Goal of this workflow: among 8 crystals of space group Cm that contain sulfur, find one whose minimum direct gap is within 0.08 eV of 2.83 eV. The candidates are calculated one at a time in GPAW 26.7.0 at the TASK level. We started from structures that had been relaxed with PBEsol. For every candidate the mean atomic mass is known in advance, as shown here.

| candidate | mean atomic mass (u) |
|---|---|
| Ag2HgSiTe3S | 107 |
| Mg2ZnHgS4 | 55 |
| Li2HgSiTe3S | 82 |
| Au2HgSiTe3S | 130 |
| Zn4TeS3 | 61 |
| Mg4TeS3 | 40 |
| Cu2HgSiTe3S | 96 |
| ZnPbS2 | 84 |

For crystals of space group Cm that contain sulfur, earlier calculations suggest that as mean atomic mass rises, minimum direct gap tends to fall. The choice of the next candidate follows this trend.

We start with Mg4TeS3, which gives 4.17 eV. We need to come down, so we try ZnPbS2, whose mean atomic mass of 84 u is higher. The calculation gives 2.65 eV. Drawing a straight line through the two latest results, we expect the target near a mean atomic mass of 79 u. The closest remaining candidate is Li2HgSiTe3S (82 u), which gives 1.58 eV. For Li2HgSiTe3S, the value went the wrong way despite the rule of thumb. The mean atomic mass does not tell the whole story. We need to go up, so we try Mg2ZnHgS4, whose mean atomic mass of 55 u is lower. The calculation gives 2.86 eV. Since the value is within the tolerance, this is the crystal the search was meant to find.